There are 12 crystals of space group R-3m. We need one with a Debye temperature of 392.8 K within 10.0 K. Each candidate is run separately with PET-OMat-S in UPET 0.3.1. The candidates and their mean nearest-neighbour distance, as found in earlier calculations, are as follows.

```
candidate   mean nearest-neighbour distance (Å)
Ti2CrWC4                                   2.13
Ta2Mo3                                     2.75
Al4NiPtRu2                                 2.54
Al2NiCu5                                   2.50
Ni2PtRu                                    2.57
Mg3Zn2O5                                   2.13
LaNdBi2                                    3.29
Sc2TeSe                                    2.78
CdFe6Si                                    2.40
Co3GeSnS2                                  2.30
Y2CN                                       2.48
Al2Cu2Ag                                   2.61
```

The choice follows a trend seen in earlier results. For crystals of space group R-3m, those with a larger mean nearest-neighbour distance mostly have a lower Debye temperature.

Al4NiPtRu2 is calculated first and gives 442.0 K. Too high. We choose Al2Cu2Ag, with a larger mean nearest-neighbour distance of 2.61 Å. It gives 327.6 K. The last two results, on a straight line, point to a mean nearest-neighbour distance of about 2.57 Å. Ni2PtRu (2.57 Å) is nearest and gives 398.3 K. This is the crystal in question, and the search is done.